**A search over the biaxial strain in the (100) plane for a wanted density of Ag5PdSn2 (Pmm2)**

The question here is which biaxial strain in the (100) plane gives Ag5PdSn2 (Pmm2) a density of 9.32 g/cm³, to within 0.01 g/cm³. Calculations with PBE, run in CP2K, are used to answer it. Calculations are available only at the following settings: 0, +1, +2 and +3 %.

At 0 %, the starting point, the calculation gives 9.62 g/cm³. Because stretching a crystal usually lowers its density, a result that is too high tells us which side to search next. The protocol takes +2 % and obtains 9.42 g/cm³.

A straight line through the last two runs reaches the target at about +3.0 %. The nearest available setting is +3 %, which gives 9.32 g/cm³. The deviation from the target is now within the tolerance. The search therefore ends after three runs.